Finding the biaxial strain in the (110) plane that gives ZnCu (CsCl type) a set Fermi velocity

At which biaxial strain in the (110) plane does ZnCu (CsCl type) reach a Fermi velocity of 13.38 ×10⁵ m/s, within 0.01 ×10⁵ m/s? vdW-DF-cx calculations in SIESTA 5.4.2 answer this. Runs can be made at -3.6, -2.4, -1.2 and 0 % only.

The run at −1.2 % comes out at 13.15 ×10⁵ m/s.

Too low, and one run shows no direction, so a second run follows at −3.6 %: 13.38 ×10⁵ m/s.

This is within the tolerance of the target, so the search ends.